One by one, 14 crystals that contain gallium are calculated with PBEsol in ABINIT, with the goal of finding a band gap of 3.181 eV within 0.100 eV.

We start from the mean atomic mass of the candidates, which is known and listed here.

```
candidate   structure  mean atomic mass (u)
Y2ScGaN4           Cm                 43.56
VGaO4         P-42_1m                 30.78
Al3Ga2InP6         Cm                 43.42
GaCuO2           R-3m                 41.32
YAlGa2O6           R3                 35.13
Ga3SbN4          P3m1                 48.37
Al5GaN6          P3m1                 24.06
Al2Ga3N5          R3m                 33.32
GaSb2N3            Cm                 59.21
GaTlAsP          Pmm2                 95.00
AlGa2N3        P6_3mc                 34.74
AlGa2P3        P6_3mc                 43.23
GaAg2BiO4       P-3m1                 69.80
Sc2Al3GaN6         Cm                 27.05
```

Within crystals that contain gallium, earlier results link a higher mean atomic mass to a smaller band gap in most cases, which offers a guide for the search.

For GaCuO2, the first candidate, the calculated band gap is 0.906 eV. This is too low, so a crystal with a lower mean atomic mass is chosen next: Al5GaN6, with a mean atomic mass of 24.06 u. It gives 3.432 eV. Drawing a straight line through the two most recent results, the target corresponds to a mean atomic mass of roughly 25.78 u. Of the candidates left, Sc2Al3GaN6 (27.05 u) is nearest, and its result is 3.154 eV. Since this result falls within the tolerance, this is the crystal that was sought, found after three runs.